For Ge7Sn (R3), the biaxial strain in the (0001) plane was sought at which the density equals 5.53 g/cm³ to within 0.01 g/cm³, using GPAW 26.7.0 with PBE. Runs can be carried out at 0, +1.2, +2.4 and +3.6 % and at no other settings.

The first run, at +3.6 %, gave 5.40 g/cm³. As the result is too low and stretching a crystal usually lowers its density, the search was moved accordingly. With +1.2 %, 5.53 g/cm³ was obtained. At +1.2 %, the result of 5.53 g/cm³ satisfies the target of 5.53 g/cm³. In total, two runs were needed.